At which pressure does the band gap of H4C8N (P-1) come to 1.107 eV, within 0.010 eV? This is answered with rVV10 in the unnamed code. The calculations cover only the settings 0, 1, 2 and 3 GPa.

The first setting is 1 GPa. It gives 1.260 eV. This is too high. One run does not show which way to go. So a second run is made at 2 GPa. It gives 1.179 eV.

A linear estimate from the last two runs puts the target near 2.9 GPa. The closest available setting is 3 GPa, which gives 1.111 eV. This meets the target of 1.107 eV within the tolerance. The search is complete.